We search 14 crystals that contain cobalt for one whose formation energy equals -1.481 eV/atom within 0.080 eV/atom. Each candidate requires a calculation with PBEsol, carried out in Quantum ESPRESSO. The mean nearest-neighbour distance of each candidate is known from earlier calculations and is listed in the following table.

```
candidate,structure,mean nearest-neighbour distance (Å)
Co4Rh,R-3m,2.4518
Sr2TiCoO6,P4/mmm,2.0461
TaCo6W,P4/mmm,2.4995
Fe2Co4GePb,P4/mmm,2.4724
CoCu3,P-6m2,2.4813
Co3As,Pm-3n,2.3103
CoWSi,half-Heusler,2.3814
Fe5Co6CuPt2,P4mm,2.4303
FeCo7,P-6m2,2.4509
Sr2FeCoO6,Fm-3m,2.0395
Co3MoSi3Ge,R3,2.3222
Y2Co2S3O3,P-4m2,2.1231
Co2RhIr,R-3m,2.5722
CoNiPdPt,Pmmm,2.5985
```

In earlier results for crystals that contain cobalt, the mean nearest-neighbour distance and the formation energy mostly rise together: a larger mean nearest-neighbour distance goes with a higher formation energy. This is used to select the next candidate.

For Co2RhIr, taken first, the result is 0.077 eV/atom.

This is too high, so a crystal with a smaller mean nearest-neighbour distance is chosen next: Co3As, with a mean nearest-neighbour distance of 2.3103 Å. It gives 0.098 eV/atom.

For Co3As, the value moved away from the target, contrary to the rule of thumb. Evidently the mean nearest-neighbour distance does not decide the outcome alone, and the search goes on. Since the value lies above the target, Sr2FeCoO6 follows, with its smaller mean nearest-neighbour distance of 2.0395 Å. It yields -1.984 eV/atom.

A linear estimate from the last two results suggests a mean nearest-neighbour distance of about 2.1049 Å. The closest remaining candidate is Y2Co2S3O3, at 2.1231 Å, which yields -1.519 eV/atom.

This crystal is therefore the one that was sought, and the search ends here.